Target mean nearest-neighbour distance for Si3Ge (P-4m2): search over biaxial strain in the (100) plane

At which biaxial strain in the (100) plane does the mean nearest-neighbour distance of Si3Ge (P-4m2) come to 2.3881 Å, within 0.0020 Å? Calculations with PBEsol in Quantum ESPRESSO are used to answer this. Calculations are available only at the following settings: 0, +1.2, +2.4 and +3.6 %.

The first run, at 0 %, gives 2.3663 Å.

It is known that stretching a crystal usually moves its atoms apart. As the value was too low, the search moved to +2.4 %, and the result was 2.3891 Å.

The result agrees with the target of 2.3881 Å within the tolerance, so no further runs were made.